Calculations with RPBE, performed in GPAW 26.7.0, are used to determine the strain along [010] under uniaxial stress at which GaIn3Se4 (Cm) attains a band gap of 0.304 eV, within 0.020 eV. Structural relaxation preceded these calculations and was performed with PBE+D3(BJ). Results may be obtained at 0, +1.2, +2.4 and +3.6 %, but not at intermediate or other settings.

Starting at +2.4 %, the calculation gives 0.265 eV.

Since the value is too low and its dependence on the setting is not yet known, a further run is made at +1.2 %. It gives 0.355 eV. No setting was found. The results for +1.2 % and +2.4 % enclose the target of 0.304 eV without either lying within the tolerance. A straight line between them meets the target at about +1.9 %. Of the two, +2.4 % gives the nearer value, 0.265 eV.